Progress on adjusting pressure to bring the lattice parameter c of Ti2NbMo3N6 (P3m1) to a target value

For Ti2NbMo3N6 (P3m1), the task is to tune the pressure until the lattice parameter c is 15.4117 Å, within 0.0050 Å. Each setting is calculated with PBE in the unnamed plane-wave code. The available settings are 0, 2.5, 5 and 7.5 GPa, and any answer must come from this list.

At 2.5 GPa, the starting point, the result is 15.4472 Å. Our current value was too high. Physics helps here: pressure usually shortens the lattice parameters. That fixes the side of the next setting, 7.5 GPa, and the run there gave 15.3736 Å. A straight line through the last two runs reaches the target at about 4.9 GPa. The nearest setting available is 5 GPa, and it gives 15.4104 Å. The value is within the tolerance, and we stopped the search at this point, after three runs in total.